The task is to find, among 12 crystals of space group Imm2, one with a longitudinal speed of sound of 2.866 km/s, within 0.200 km/s. Candidates are calculated one by one with PET-OMat-S in UPET. The following table gives the mean atomic mass, known in advance, for all candidates:

```
candidate,mean atomic mass (u)
In2Se2S,83.9
Au2GeTe3,141.6
Ta2V2Si7Ge,61.1
Al6Co2NiPtRh2,61.6
Zn5TeSeS3,63.0
BeHg2S3,84.4
Be4CdSe4S,49.6
AlGa2SbAs2,73.0
TaNbV2O8,42.0
Al3SbAsP,51.4
CoCuRu,74.5
Sc2Al2GaN5,28.4
```

For crystals of space group Imm2, mean atomic mass and longitudinal speed of sound mostly move in opposite directions in earlier results. A higher mean atomic mass thus points to a lower longitudinal speed of sound. This rule is limited to crystals of space group Imm2.

We start with AlGa2SbAs2, which gives 4.602 km/s.

Too high. Next comes BeHg2S3, whose mean atomic mass is higher at 84.4 u. Its result is 3.784 km/s.

This is too high. The next candidate should have a higher mean atomic mass. Au2GeTe3, at 141.6 u, gives 2.896 km/s.

Its result lies within the tolerance of the target value, 2.866 km/s. This crystal is the one sought.